Target density of NiPdSi2 (Pmn2_1): determination of the strain along [010] under uniaxial stress

The strain along [010] under uniaxial stress is sought at which NiPdSi2 (Pmn2_1) has a density of 6.74 g/cm³ within 0.01 g/cm³. Each run is a PBE calculation in VASP. Settings other than -4.5, -3, -1.5 and 0 % are not available.

At −4.5 %, the first result is 6.80 g/cm³. So far the value is too high, and stretching a crystal usually lowers its density. This points to −3 %, which gives 6.77 g/cm³. A straight line through the last two runs reaches the target at about −1.5 %. The nearest available setting, −1.5 %, gives 6.74 g/cm³. The result is within the tolerance, so the search stops here, after three runs.